The goal is the pressure at which KMgF3 (cubic perovskite) has a minimum direct gap of 8.23 eV, to within 0.04 eV. Runs use PW91 in FLEUR MaX-R8.1. Structure relaxation was done earlier, with PBEsol. Only the settings 0, 3, 6 and 9 GPa are available for runs.

Starting at 0 GPa, the result is 7.68 eV.

6 GPa is tried next and gives 8.22 eV. It was the only direction left, because the first run used an extreme setting and its value was too low.

With this result inside the tolerance, the search is complete.